Out of 12 crystals of space group R3c, which one comes to a maximum zone-centre phonon frequency without LO shift of 456.79 cm⁻¹, within 30.00 cm⁻¹? We check the candidates one after another with PET-MAD-S 1.6 in UPET.

The volume per atom of every candidate is known from previous calculations. Here they are:

| candidate | volume per atom (Å³) |
|---|---|
| LiVS3 | 17.716 |
| LiSbS3 | 20.127 |
| GaInO3 | 10.989 |
| CaHgF3 | 16.521 |
| CaHgI3 | 40.410 |
| CaHgBr3 | 33.079 |
| LiAgH3 | 9.313 |
| CaHgCl3 | 28.527 |
| ZnSiO3 | 8.391 |
| LiAgCl3 | 21.200 |
| Na3AsS3 | 22.047 |
| LiNbS3 | 19.366 |

Earlier results for crystals of space group R3c offer a useful guide: those with a larger volume per atom mostly have a lower maximum zone-centre phonon frequency without LO shift.

Our first calculation, for LiAgH3, gives 1404.92 cm⁻¹. The value lies above the target. A crystal with a larger volume per atom should help, so CaHgBr3 (33.079 Å³) is next, giving 179.33 cm⁻¹. A straight line through the last two results puts the target at a volume per atom of about 27.699 Å³. Of the crystals left, CaHgCl3 comes closest, at 28.527 Å³, and it gives 240.75 cm⁻¹. Drawing a straight line through the last two points suggests a volume per atom of roughly 12.516 Å³. The nearest remaining candidate is GaInO3 (10.989 Å³), which gives 656.72 cm⁻¹. A linear estimate from the last two results points to a volume per atom near 19.418 Å³. Of those still untested, LiNbS3 is closest at 19.366 Å³, and it comes out at 450.27 cm⁻¹. That matches the target of 456.79 cm⁻¹, so this crystal is the one the search was after.